La2Zr2O7 (Fd-3m): adjusting share of La replaced by Lu to reach a required mean nearest-neighbour distance

The task is to find the share of La replaced by Lu at which La2Zr2O7 (Fd-3m) has a mean nearest-neighbour distance of 2.1358 Å, to within 0.0020 Å. Calculations with PBEsol, run in the unnamed plane-wave code, are used for this. Only the settings 0, 25, 50, 75 and 100 % can be computed.

A first calculation at 50 % gives 2.1282 Å. The value is below the target. Since a single point gives no direction, a second run follows at 25 %. It gives 2.1349 Å. Since this value is within the tolerance, no further run is needed. In total, the search took two runs.